## Search over pressure for a target band gap in K6Si2O7 (P2_1/c)

Using GPAW with PBE0@PBE, we look for the pressure at which the band gap of K6Si2O7 (P2_1/c) comes to 6.84 eV, to within 0.07 eV. All crystal structures had been relaxed with r2SCAN before these calculations. Sampling is restricted to 0, 4, 8 and 16 GPa, with nothing in between.

First run: 4 GPa, giving 6.54 eV.

With the value below target and no direction yet known, a run at 16 GPa follows and yields 7.42 eV.

By a linear estimate, the target lies at about 8.1 GPa. Running at the nearest setting, 8 GPa, yields 6.87 eV.

This falls within the tolerance, so the search for 6.84 eV ends with three runs.